At which strain along [0001] under uniaxial stress does the density of NiCu4 (R-3m) reach 8.90 g/cm³, within 0.01 g/cm³? This is answered here by calculations with PET-OMat-S in UPET 0.3.1. For this question, results exist at -2.4, -1.2, 0, +1.2 and +2.4 % only.

The search starts at -1.2 %, and the value there is 9.07 g/cm³.

Because stretching a crystal usually lowers its density, a result that is too high tells us which side to search on. The next run uses +1.2 % and gives 8.96 g/cm³.

From the last two runs, a linear estimate places the target at roughly +2.5 %. The next run is at +2.4 %, the closest available setting, and yields 8.90 g/cm³.

This meets the target within the tolerance, and the search stops after three runs.